I am looking for the biaxial strain in the (0001) plane at which the band gap of GeSiC2 (R3m) comes to 0.35 eV (within 0.02 eV), using PBEsol in Quantum ESPRESSO 7.5. I have set up calculations at 0, +0.8, +1.6 and +2.4 % only. Settings between these values are not possible.

At 0 % I get 0.24 eV. First run: extreme setting, value too low. Remaining settings lie on one side. Run at +0.8 % gives 0.35 eV. That is close enough to the target of 0.35 eV, and the search ends here.